To find a crystal among 9 crystals that contain bismuth whose elastic constant C12 is 104 GPa, within 3 GPa, we run PET-OMat-S calculations in UPET for one candidate at a time. Earlier calculations give the volume per atom for every candidate, as listed in the following table.

```
candidate	structure	volume per atom (Å³)
Cs2NaBiF6	Fm-3m	20.3
Ca4Bi2O	I4/mmm	27.0
FeBiTe3	cubic perovskite	26.8
LaInRh2Bi	I4mm	23.6
AlFe2BiO6	R3	11.4
Fe12SnPbBi2	P-6m2	15.1
HfCoBi	half-Heusler	19.8
AlBBiAs	R3m	22.6
Mn6SnBi	P-6m2	13.8
```

In earlier results for crystals that contain bismuth, the volume per atom and the elastic constant C12 mostly move in opposite directions, those with a larger volume per atom having a lower elastic constant C12. We follow this trend in choosing.

1. Starting with AlBBiAs, we obtain 39 GPa.
2. This is too low, so we turn to a crystal with a smaller volume per atom: AlFe2BiO6, with 11.4 Å³. It gives 132 GPa.
3. A linear estimate from the last two results suggests a volume per atom near 14.8 Å³. The closest remaining candidate is Fe12SnPbBi2, at 15.1 Å³, which yields 53 GPa.
4. A straight line through the last two results puts the target at a volume per atom of about 12.7 Å³. Of the remaining candidates, Mn6SnBi comes nearest with 13.8 Å³, and it gives 55 GPa.

A search of this kind can end without a result, and this one did. The rule that steered the search, together with the values already obtained, places the wanted volume per atom between 11.4 Å³ and 13.8 Å³. None of the remaining candidates lies in that interval, and the closest result, 132 GPa, belonged to AlFe2BiO6.